Which of 11 crystals that contain carbon has a density of 9.316 g/cm³, to within 0.300 g/cm³? The density is calculated with PET-MAD-S 1.6 in UPET 0.3.1, one candidate at a time.

The mean atomic mass of each candidate is already known and is listed below.

| candidate | mean atomic mass (u) |
|---|---|
| Hf3Nb5C7N (Amm2) | 68.6 |
| Hf5NbC6 (C2/m) | 88.1 |
| ZrV5CN5 (P3m1) | 35.7 |
| HfTaC2 (P-6m2) | 95.9 |
| Mo3C2 (P4/mbm) | 62.4 |
| Lu6ZnPbC2 (P4/mmm) | 134.6 |
| Hf6CN5 (C2/m) | 96.1 |
| Ta5VC6 (Pmmm) | 85.6 |
| GePb5C2 (R3m) | 141.6 |
| Nb2C (Pnma) | 65.9 |
| HfSi4C5 (R3m) | 35.1 |

Earlier results for crystals that contain carbon show that those with a higher mean atomic mass mostly have a higher density. This guides the choice here, though the rule is drawn from crystals that contain carbon only.

1. Starting with Hf6CN5, the result is 13.533 g/cm³.
2. Too high. The next candidate should have a lower mean atomic mass, so ZrV5CN5 (35.7 u) is tried. It gives 6.478 g/cm³.
3. Joining the last two points with a straight line gives a mean atomic mass near 60.0 u. Mo3C2, with 62.4 u, is nearest among the rest and gives 9.493 g/cm³.

This crystal is the one sought. The search is complete after three runs.